Finding the share of In replaced by Al that gives Ga2In3As2P3 (Cm) a chosen volume per atom

At which share of In replaced by Al does the volume per atom of Ga2In3As2P3 (Cm) come to 25.3 Å³, within 0.2 Å³? We determine this with PBE in the unnamed code. Calculations are possible at 0, 33.3, 66.7 and 100 % and at no intermediate or further settings.

Our first run uses 33.3 % and returns 24.0 Å³.

This lies below the target, and a single run does not show which way to go, so we make a second run at 0 %, which gives 25.2 Å³. This is close enough to the target of 25.3 Å³, which ends the search after two runs.